**Crystals of four elements: matching a target transverse speed of sound**

Among 11 crystals of four elements, one with a transverse speed of sound of 1.729 km/s is sought. The tolerance is 0.080 km/s. Candidates are calculated one after the other with PET-OMat-S in UPET 0.3.1.

Each candidate's mean atomic mass is given in the following table.

| candidate | structure | mean atomic mass (u) |
|---|---|---|
| MgZnCd2Te4 | Ama2 | 103 |
| CuAgAuSn | Pmmm | 122 |
| Ge2Sn2Te3Se | Cm | 106 |
| CoNi2IrSi4 | Pm | 60 |
| TiWSi2Ge2 | F222 | 72 |
| CdCoC2S6 | R-3 | 39 |
| Mn6Cd2CN | P4/mmm | 58 |
| Si3Ge2Pb3C4 | Cm | 75 |
| CoNiCuIr | Pmm2 | 93 |
| Li2HfWO6 | R3 | 47 |
| Pt3RuSi3Ge | Pm | 105 |

Earlier results cover crystals of four elements. In them, a lower transverse speed of sound usually accompanies a higher mean atomic mass. That trend guides which candidate comes next.

The opening candidate is CuAgAuSn, with a result of 1.161 km/s.

The result is too low. Next comes MgZnCd2Te4, with a lower mean atomic mass of 103 u. Its value is 1.698 km/s.

This crystal is the one sought. The search ends.